The transverse strain of ZrHfO4 (P-4m2) should reach 0.58 %, within 0.08 %. The strain along [100] under uniaxial stress needed for this is found by PBE calculations in GPAW. Only the settings -2, -1, +1 and +2 % are accessible to the calculations.

At -2 %, the first run yields 0.74 %. The current value is too high, and a crystal that is stretched in one direction usually shrinks across it. The search therefore moves to +1 %, which yields -0.34 %. Between -2 % and +1 % the target is crossed, so -1 % comes next and yields 0.35 %. The target of 0.58 % lies between the results for -2 % and -1 %, which are neighbouring settings, yet neither result is within tolerance. The search ends without a match. The nearest result, 0.74 %, comes from -2 %. Linear interpolation places the target at about -1.6 %.